A crystal with a set minimum direct gap, chosen from crystals of two elements

This section searches 10 crystals of two elements for one whose minimum direct gap is 6.71 eV, within 0.20 eV. Each candidate is calculated in turn with QSGW in VASP. Before these calculations, the structures were relaxed with r2SCAN.

For every candidate, the mean atomic mass is known in advance. The values are as follows.

| candidate | structure | mean atomic mass (u) |
|---|---|---|
| ZnO2 | Pa-3 | 32 |
| GeO2 | P3_121 | 35 |
| BAs | R-3m | 43 |
| MgF2 | rutile | 21 |
| SnO2 | rutile | 50 |
| MgTe | NiAs type | 76 |
| MgO | rock salt | 20 |
| InP | P4_2/mnm | 73 |
| MgTe | wurtzite | 76 |
| CaO | rock salt | 28 |

Since earlier results for crystals of two elements show that those with a higher mean atomic mass mostly have a smaller minimum direct gap, the mean atomic mass of each candidate offered a guide to where its minimum direct gap would lie.

The search starts with InP, which gives a minimum direct gap of 1.49 eV.

The result is too low. Turning to a lower mean atomic mass, the next candidate is BAs (43 u), which gives 3.00 eV.

The result lies below the target. The next candidate therefore has a lower mean atomic mass: MgF2, at 21 u, which gives 13.78 eV.

According to a straight line through the last two results, a mean atomic mass of about 35 u should meet the target. The closest of the remaining crystals is GeO2, with 35 u, which gives 7.94 eV.

Taken together, the results so far and the rule that guided the search place the mean atomic mass of the wanted crystal between 35 u and 43 u. None of the candidates still untried falls within that interval, so the search ends here after four runs. The closest result was that of GeO2, at 7.94 eV.